### Tuning the volume per atom of Cd4HgTe5 (Imm2) by strain along [100] under uniaxial stress

The question is which strain along [100] under uniaxial stress brings the volume per atom of Cd4HgTe5 (Imm2) to 35.478 Å³, within 0.008 Å³. It is answered by r2SCAN calculations carried out with VASP 6.6.1. Runs are available at 0, +0.5, +1 and +1.5 % and at no intermediate or further settings.

The first run, at 0 %, gives 35.319 Å³.

So far the result is too low. From physics, stretching a crystal usually gives it more volume. Accordingly, +0.5 % was run next, and it gave 35.375 Å³.

A linear estimate based on the last two runs gives +1.42 %. This is rounded to the nearest available setting, +1.5 %, which gives 35.483 Å³.

The result is within the tolerance, which ends the search. In total, three runs were needed.